We searched 15 crystals that contain bismuth for a formation energy of −1.047 eV/atom within 0.100 eV/atom, calculating one candidate at a time with PBEsol in VASP.

The volume per atom of each candidate is known from earlier calculations and listed below.

```
candidate                  volume per atom (Å³)
TiRuBi2O6 (C2/m)                         12.280
LaScAlBiO6 (P4_2/m)                      11.789
SrHfBi2Sb2 (Aem2)                        29.216
Sr2FeBiO6 (Fm-3m)                        13.352
CsKBi2O6 (Fm-3m)                         15.635
Li7BiO6 (R3)                              9.848
Al4Bi2SbP (I-42m)                        27.929
Al2Ga2Bi2SbP (C2)                        27.747
TiCo2BiO6 (R3)                           10.641
Cr2BiSb3 (Pm)                            22.030
La2ScBiO6 (R3)                           15.056
Ti4AlBiC2 (P-6m2)                        14.579
Ge2Bi2Te3Se2 (Cm)                        29.377
LiHfTiBiO6 (R3)                          12.070
AlBiO3 (cubic perovskite)                10.580
```

Earlier results for crystals that contain bismuth show that those with a larger volume per atom mostly have a higher formation energy, which guides the choice.

1. Starting with La2ScBiO6, the formation energy comes out as −2.958 eV/atom.
2. Below the target, hence Al4Bi2SbP next, whose volume per atom of 27.929 Å³ is larger. Result: −0.076 eV/atom.
3. A straight line through the last two results puts the target at a volume per atom of about 23.592 Å³. Closest among those left is Cr2BiSb3 (22.030 Å³), which gives 0.180 eV/atom.
4. The result for Cr2BiSb3 moved away from the target, against the rule of thumb, so the volume per atom is not all that counts. The search continues. Since the value is too high, we pick CsKBi2O6 with its smaller volume per atom (15.635 Å³) and obtain −1.117 eV/atom.

This lies close enough to the target of −1.047 eV/atom, which makes this crystal the answer.